The volume per atom of MgS (rock salt) should come to 17.933 Å³, within 0.010 Å³. The strain along [001] under uniaxial stress that achieves this is sought with SevenNet-0 in SevenNet. At 0, +1, +2 and +3 % a run is possible, and at no other setting.

A first calculation at 0 % returns 17.817 Å³. Because stretching a crystal usually gives it more volume, a value that is too low calls for a move toward +2 %. There the result is 17.939 Å³.

Close enough to 17.933 Å³. The search stops after two runs. For exactly 17.933 Å³, interpolation between runs gives about +1.90 %.